Runs with PBE+D3 in CP2K 2026.2 search for the biaxial strain in the (110) plane that brings the volume per atom of AlN (zinc blende) to 10.72 Å³, within 0.03 Å³. Runs are possible only at -1.6, -0.8, 0, +0.8 and +1.6 %.

Run one: 0 %, giving 10.47 Å³. The value so far is too low. Since stretching a crystal usually gives it more volume, the next setting is +0.8 %. It gives 10.60 Å³. The last two results, joined by a straight line, point to about +1.54 %. At +1.6 %, the closest setting, the value is 10.73 Å³. This lies within the tolerance. Done in three runs.